### A worked search: Debye temperature across crystals of space group Amm2 that contain oxygen

The task is to find a crystal with a Debye temperature of 186.9 K among 13 crystals of space group Amm2 that contain oxygen. A result within 10.0 K counts. We run MACE-MPA-0 in MACE 0.3.16, one candidate at a time. The table below lists the mean atomic mass of each candidate. These values are already known.

| candidate | mean atomic mass (u) |
|---|---|
| La2TiFeO6 | 47.8 |
| Ba2ScTaO6 | 59.7 |
| MgZrHfO5 | 46.8 |
| Ca8Bi3SbO2 | 78.7 |
| Li8ZrSnO8 | 21.9 |
| SnPbBiSbCl2O4 | 79.2 |
| Hf4ZnCdO10 | 65.7 |
| MgFeS2O8 | 22.7 |
| Zn3CuO4 | 40.5 |
| Li2NbVO6 | 25.4 |
| ZrTiPb2O6 | 64.9 |
| Zn7CdO8 | 43.6 |
| Li8SnPbO8 | 28.3 |

Among crystals of space group Amm2 that contain oxygen, a higher mean atomic mass mostly goes with a lower Debye temperature. This guides our choice.

We start with MgFeS2O8. The result is 494.8 K. Too high, so the next pick has a higher mean atomic mass. That is Ca8Bi3SbO2, at 78.7 u, and it comes out at 280.8 K. Above the target, so the next candidate should have a higher mean atomic mass. SnPbBiSbCl2O4, at 79.2 u, gives 187.3 K. This crystal meets the target, 186.9 K, and we stop after three runs.